Task: among 10 crystals of three elements, find one with a density of 5.411 g/cm³ to within 0.100 g/cm³. Candidates are calculated one after another with PET-OMat-S+D3(BJ) in UPET. Known mean atomic mass values for the candidates:

| candidate | structure | mean atomic mass (u) |
|---|---|---|
| TiZnO3 | Pna2_1 | 32.25 |
| Zn5Te3S2 | R3m | 77.38 |
| FeSeS | P2_12_12 | 55.63 |
| GaCuBr4 | P2/m | 75.48 |
| Ga2In3As5 | R3m | 85.85 |
| CaPb3I8 | P-3m1 | 139.74 |
| AlB3P4 | Imm2 | 22.91 |
| Cd2SO | P3m1 | 68.22 |
| GaAlP2 | P-4m2 | 39.66 |
| Li7NbO6 | R3 | 16.96 |

Earlier work on crystals of three elements suggests a rule of thumb: where the mean atomic mass is higher, the density is mostly higher too. We follow it here.

First candidate: GaAlP2, with a density of 3.259 g/cm³. Too low, so we chose Ga2In3As5, with a higher mean atomic mass of 85.85 u. It gives 5.411 g/cm³. So this crystal is the one the search was after. Done after two runs.